In search of the right biaxial strain in the (100) plane: the density of RuAs4 (P2_1/c)

The aim here is to find the biaxial strain in the (100) plane at which RuAs4 (P2_1/c) attains a density of 6.82 g/cm³, to within 0.02 g/cm³. The answer comes from calculations with PBE, run in VASP. Within this study, a crystal can be computed at -2, -1, 0, +1 and +2 % only.

An initial run is made at 0 %, and it gives 6.89 g/cm³.

It is well established that stretching a crystal usually lowers its density. As the current result was too high, the setting +1 % was the sensible next choice, and it returned 6.81 g/cm³.

That is close enough to the target of 6.82 g/cm³, so the search stops after two runs.